## Minimum direct gap of HfTi3O8 (Cmmm) as a function of biaxial strain in the (100) plane

For HfTi3O8 (Cmmm), the minimum direct gap is to be brought to 2.280 eV within 0.008 eV by choosing the biaxial strain in the (100) plane. Runs use PBE+U in SIESTA. The structures had been relaxed beforehand with r2SCAN. No setting other than -3, -1.5, 0, +1.5 and +3 % can be run.

The first run, at −3 %, gives 2.432 eV. The first run used the setting at one end of the range, and its value was too high. Only settings on one side remain, so −1.5 % is next. It gives 2.385 eV.

A straight line through the last two runs reaches the target at about +1.9 %. The nearest available setting, +1.5 %, gives 2.299 eV. Still short of the target, so the search continues in the same direction to +3 %, giving 2.258 eV. No available setting reaches 2.280 eV within the tolerance. The target sits between the neighbouring settings +1.5 % and +3 %, and a straight line between their results meets it at about +2.2 %. The nearer of the two is +1.5 %, which gives 2.299 eV.